Finding the biaxial strain in the (0001) plane that gives EuAl2Si2 (P-3m1) a target volume per atom

We want to find the biaxial strain in the (0001) plane at which EuAl2Si2 (P-3m1) has a volume per atom of 22.01 Å³, to within 0.05 Å³, using MACE-MPA-0 in MACE 0.3.16. Only the settings 0, +1.2, +2.4 and +3.6 % are available for runs, so the search is limited to these.

The first run, at +1.2 %, gives 21.70 Å³.

Our current value is too low. Physics points the way here: stretching a crystal usually gives it more volume. Following that, we moved to +3.6 % and obtained 22.37 Å³.

A linear estimate based on the last two runs suggests about +2.3 %, so the next run is at +2.4 %, which comes out at 22.03 Å³.

With that, the result sits within the tolerance of the target, and the search closes after three runs.